## Finding the pressure that gives La2AlRuO6 (P4/mmm) the wanted density

Using PBEsol in VASP, I search for the pressure at which the density of La2AlRuO6 (P4/mmm) equals 7.38 g/cm³, within 0.01 g/cm³. For this question, I am limited to 0, 2.5, 5 and 7.5 GPa.

My first run is at 0 GPa. The result is 7.30 g/cm³. My result is too low at this point. Since pressure raises the density, the next setting should be 5 GPa. It gives 7.46 g/cm³.

Fitting a straight line through the two latest runs, I estimate 2.5 GPa. At 2.5 GPa, the closest setting available, the value is 7.38 g/cm³. The result is close enough to the target, so I end the search after three runs.